**Which of the point defects in crystals that contain bismuth has the wanted change in volume per atom**

This search looks among 8 point defects in crystals that contain bismuth for one with a change in volume per atom of −2.49 %, within 0.10 %. Candidates are calculated one by one with PBE+D4 in CP2K.

Earlier calculations report the distance to the site's neighbours for all candidates. The values are collected in the following table.

```
candidate	crystal structure	defect	mean distance to neighbours (Å)
Bi4Se3	R-3m	Br-doped, +0.8% biaxial strain in the (0001) plane, cell of 28 atoms	3.1992
BiSb3Te6	R3m	5.56% P	2.6729
Ba2Ag2BiP	P-6m2	25% Cs	4.0121
Bi2Te3	R-3m	I-doped, cell of 35 atoms	3.2601
BiTe	P-3m1	5.56% Se	3.1504
Bi3TeSe2	P-3m1	8.33% P	2.7634
Bi4Te3	R-3m	8.33% P	3.0185
BiSbTe3	R-3m	16.7% P	2.7408
```

Earlier results for point defects in crystals that contain bismuth show a trend. Those with a larger distance to the site's neighbours mostly have a larger change in volume per atom. We use this to guide the choice. First, BiTe with 5.56% Se is calculated. The result is −0.62 %. The result is above the target. The next choice is Bi4Te3 with 8.33% P, with a smaller distance to the site's neighbours of 3.0185 Å. It gives −2.43 %. The value fits the target within the tolerance. The search ends after two runs.